The question was which of 8 crystals of three elements had a volume per atom of 11.588 Å³, within 0.300 Å³. I calculated the volume per atom for one candidate at a time with PBEsol in the unnamed plane-wave code.

I already had the mean atomic mass for all candidates:

| candidate | structure | mean atomic mass (u) |
|---|---|---|
| Cu2AgSn | P-6m2 | 88.42 |
| PdWSi | half-Heusler | 106.12 |
| Ni8Pd3Pt | C2/m | 81.99 |
| Ta4CN | P2_1/m | 124.97 |
| TaCoCu | Imma | 101.14 |
| TaVO4 | Cmc2_1 | 49.31 |
| ScInTe2 | R-3m | 103.74 |
| CuAuSn | R-3m | 126.41 |

In earlier results for crystals of three elements, the volume per atom was mostly larger when the mean atomic mass was higher, which I used to pick the next candidate.

1. The first candidate was TaCoCu, and its volume per atom came out as 12.690 Å³.
2. Too high, so I moved to a lower mean atomic mass and tried Cu2AgSn, whose mean atomic mass is 88.42 u. The result was 17.337 Å³.
3. The step to Cu2AgSn led away from the target, against expectation, so the mean atomic mass did not tell the whole story. The search continued. Since the value was too high, I went for TaVO4, with a lower mean atomic mass of 49.31 u. It came out at 11.470 Å³.

That was within the tolerance of the target, so this crystal was the one I was looking for.